Using r2SCAN+rVV10 in the unnamed plane-wave code, I went through 11 bismuth-doped crystals one at a time to find one with a substitution energy of 2.462 eV, allowing 0.300 eV.

Values of distance to the site's neighbours for all candidates were available from earlier calculations, as follows:

```
candidate    crystal structure                      defect  mean distance to neighbours (Å)
TiW2CN2                  P-6m2  Bi-doped, cell of 24 atoms                            2.360
MgPbTeSe                   R3m  Bi-doped, cell of 28 atoms                            3.120
WMoTe4                   P-6m2  Bi-doped, cell of 24 atoms                            2.861
In4CuAg3Te8                P-4  Bi-doped, cell of 32 atoms                            2.795
TiZnO3                     R3c  Bi-doped, cell of 40 atoms                            2.135
Mg3Zn2O5                I4/mmm  Bi-doped, cell of 50 atoms                            2.309
ThRh2Si2                I4/mmm  Bi-doped, cell of 25 atoms                            2.686
Si                        Ia-3  Bi-doped, cell of 64 atoms                            2.679
Sr2SnO4                   Cmce  Bi-doped, cell of 28 atoms                            2.188
WMoTe2Se2                 P3m1  Bi-doped, cell of 48 atoms                            2.852
Hf2Te3Se                  P3m1  Bi-doped, cell of 24 atoms                            3.164
```

Among bismuth-doped crystals, earlier results showed distance to the site's neighbours and substitution energy mostly moving in opposite directions: a larger distance to the site's neighbours usually meant a lower substitution energy. This guided the choice. The search began with Bi-doped MgPbTeSe, for which I got 1.539 eV. The result fell short, so the next pick was Bi-doped WMoTe4, which has a smaller distance to the site's neighbours (2.861 Å). That gave 1.671 eV. The result was below the target, so the next candidate needed a smaller distance to the site's neighbours. I chose Bi-doped ThRh2Si2 (2.686 Å), which gave 2.530 eV. Since that was close enough to 2.462 eV, this crystal was the one sought.